The mean nearest-neighbour distance of Ti2NiIrSi2 (P2_1/m) should come to 2.438 Å, within 0.001 Å. The strain along [001] under uniaxial stress that achieves this is sought with PET-OMat-S in UPET 0.3.1. The available settings are -1.5, -0.75, 0, +0.75 and +1.5 %, and nothing in between can be run.

Starting at 0 % yields 2.431 Å. The value so far is too low. Since stretching a crystal usually moves its atoms apart, the next setting is +0.75 %. It gives 2.434 Å.

The last two results, joined by a straight line, point to about +1.75 %. At +1.5 %, the closest setting, the value is 2.438 Å. This lies within the tolerance. Done in three runs.